We search for the biaxial strain in the (001) plane that brings the mean nearest-neighbour distance of ZrVSe4 (Pc) to 2.5522 Å, with a tolerance of 0.0020 Å. Each run uses SevenNet-0 in SevenNet 0.13.0. Only the settings -3.6, -2.4, -1.2 and 0 % are available for runs.

At 0 %, the first calculation yields 2.5880 Å. The value so far is too high. Since stretching a crystal usually moves its atoms apart, the next run uses -2.4 %. It gives 2.5644 Å. Fitting a straight line to the last two results puts the target near -3.6 %. The run at -3.6 %, the nearest setting, gives 2.5513 Å. This meets the target of 2.5522 Å within the tolerance, and the search stops.